This search looks for the isotropic strain that brings the band gap of ZnTe (zinc blende) to 0.96 eV within 0.03 eV. All runs use PBE in the unnamed code. For now, the runs are limited to the settings -2.62, 0, +0.78 and +2.12 %.

A first run at 0 % comes out at 1.08 eV. Since the value is too high and a single run gives no direction, +2.12 % is tried next, with a result of 0.80 eV.

A straight line through the last two runs reaches the target at about +0.91 %. The nearest available setting is +0.78 %, which gives 0.97 eV. The search is complete after three runs, since the value meets the tolerance.